Which of 9 crystals that contain tellurium has a longitudinal speed of sound of 3.860 km/s, within 0.040 km/s? The longitudinal speed of sound is calculated with PET-OMAD-S in UPET, one candidate at a time.

For each candidate, the mean nearest-neighbour distance is available from earlier calculations, as listed here.

| candidate | mean nearest-neighbour distance (Å) |
|---|---|
| Zn4Te3Se (R3m) | 2.56 |
| TaNbTe5 (Pm) | 2.68 |
| Ba4TeSe3 (Pm-3m) | 3.34 |
| MgPb2TeSe2 (Immm) | 2.92 |
| MgHgTe2 (P-4m2) | 2.80 |
| GaInTe2 (P4/mmm) | 2.99 |
| Zn3TeS2 (P3m1) | 2.36 |
| ScSbTe2S (Cm) | 2.74 |
| NaMg2AlTe4 (I-42m) | 2.71 |

Among crystals that contain tellurium, a larger mean nearest-neighbour distance mostly goes with a lower longitudinal speed of sound, according to earlier results. This helps us choose the next candidate.

1. For the first candidate, MgPb2TeSe2, we obtain a longitudinal speed of sound of 3.371 km/s.
2. We are below the target, so we move to TaNbTe5, with a smaller mean nearest-neighbour distance of 2.68 Å. Its result is 3.570 km/s.
3. The result is below the target. The next candidate should have a smaller mean nearest-neighbour distance, so we take Zn4Te3Se (2.56 Å) and obtain 3.836 km/s.

This is the crystal we were looking for, so the search ends after three runs.